Target strain normal to the plane for SiO2 (rutile): a search over biaxial strain in the (001) plane

At which biaxial strain in the (001) plane does the strain normal to the plane of SiO2 (rutile) reach 1.053 %, within 0.100 %? I answer this with r2SCAN calculations in the unnamed plane-wave code. The settings I can compute are limited to -2, -1, +1 and +2 %.

Run one, at +1 %: −0.495 %. So far the result is too low. Because a crystal that is stretched in a plane usually gets thinner across it, the next run used −1 %. It gives 0.528 %. From a straight line through the last two points, the target lies at roughly −2.0 %. I use −2 % and get 1.095 %. That is within the tolerance, so the search ends here.